The task in this entry is to find the share of Ge replaced by Sn at which the Poisson's ratio of CaGaGeH (P3m1) comes to 0.2492, with a tolerance of 0.0010. I use PET-OMAD-S in UPET. For this question I am restricted to runs at 0, 33.3, 66.7 and 100 %.

I start at 66.7 % and obtain 0.2635. The value is above the target. A single run does not tell me the direction, so I try 33.3 % next and get 0.2492. The result falls inside the tolerance, and I stop the search at this point.